### Exercise: finding a wanted band gap among crystals that contain tellurium

Problem: which of 9 crystals that contain tellurium has a band gap of 1.777 eV, within 0.100 eV? We calculate the band gap one candidate at a time, with HSE06@PBE in GPAW 26.7.0. Before these calculations, all structures had been relaxed with PBE.

The mean atomic mass of each candidate is already known. It is listed below.

| candidate | mean atomic mass (u) |
|---|---|
| In2CdTe4 (I-4) | 122 |
| Sr2MgTeO6 (Fm-3m) | 42 |
| MgZnTe2 (P-4m2) | 86 |
| Zr2TeSO2 (P2_1) | 62 |
| Mg3Cd5Te8 (Amm2) | 103 |
| MgTe2 (Pa-3) | 93 |
| HfTeH2O6 (R-3) | 40 |
| K3SbTe4 (R3c) | 94 |
| Pb2TeSe (P3m1) | 155 |

We can use a trend found in earlier results for crystals that contain tellurium. In these crystals, the band gap is mostly smaller where the mean atomic mass is higher. That guides our choice. First we take MgZnTe2. Its band gap is 2.245 eV. The result exceeds the target. The next candidate should have a higher mean atomic mass. We take Mg3Cd5Te8, whose mean atomic mass is 103 u, and obtain 1.857 eV. The result agrees with the target 1.777 eV within the tolerance. The search ends with this crystal after two runs.